# A survey of films with (110) faces for a chosen ionisation energy

Which of 8 films with (110) faces has an ionisation energy of 6.277 eV, within 0.100 eV? To find out, the ionisation energy is calculated for one candidate at a time with PBE0@PBE in GPAW. The structures used here were not relaxed with the same method but had been relaxed beforehand with PBEsol. Earlier calculations give the band gap of each candidate, and these values are listed in the table below.

| candidate | crystal structure | film | band gap (eV) |
|---|---|---|---|
| In2TeS(110) | Pmn2_1 | 7.8 Å | 1.92 |
| SiCO4(110) | C222_1 | 4.4 Å | 9.08 |
| ZnCdTe2(110) | I-42d | 6.7 Å | 3.00 |
| ZnTe(110) | zinc blende | 4.3 Å | 3.96 |
| Zn2SeO(110) | – | 8 Å, O at the surface | 2.21 |
| CsI(110) | CsCl type | 19.1 Å | 5.20 |
| Cd2As2O7(110) | – | 11 Å, O at the surface | 4.48 |
| Ba2AgSb(110) | Heusler | 11.6 Å | 1.01 |

Among films with (110) faces, a larger band gap has mostly gone together with a higher ionisation energy in earlier results, and the search uses this to decide which candidate to try.

Our first calculation is for ZnCdTe2(110), and it returns an ionisation energy of 6.082 eV.

Since the value lies below the target, we turn to a crystal with a larger band gap, namely ZnTe(110) with 3.96 eV, and obtain 6.270 eV.

This is within the tolerance around the target of 6.277 eV, so the crystal sought has been found.